For Si3SnC2 (P3m1), the aim was to find the pressure at which the lattice parameter a reaches 3.0646 Å, to within 0.0020 Å. The calculations were made with rev-vdW-DF2 in VASP 6.6.1. Please keep in mind that the runs are restricted to 0, 2, 4 and 6 GPa.

The first run, at 6 GPa, gave 3.0411 Å. It is known that pressure usually shortens the lattice parameters. As the value was too low, the next run used 4 GPa, and the result was 3.0510 Å.

A linear estimate based on the last two runs gives about 1.3 GPa, so I took the nearest available setting, 2 GPa. It gave 3.0644 Å. As this is within the tolerance, no further runs were needed. The search took three runs in total.